For GaInSb2 (P3m1), the biaxial strain in the (0001) plane was sought at which the calculated strain normal to the plane equals 0.566 % within 0.100 %. All runs used WC in SIESTA 5.4.2. At -2, -1, +1 and +2 %, and at no other setting, runs could be performed.

The search begins at +1 %, where the result is −0.506 %. Because a crystal that is stretched in a plane usually gets thinner across it, a result that is too low points to −2 % as the next setting. That run gives 1.049 %. Joining the last two runs by a straight line gives an estimate of about −1.1 %, and the closest setting that can be used, −1 %, gives 0.516 %. Since this is within the tolerance, no further runs are needed, and the search is complete after three runs.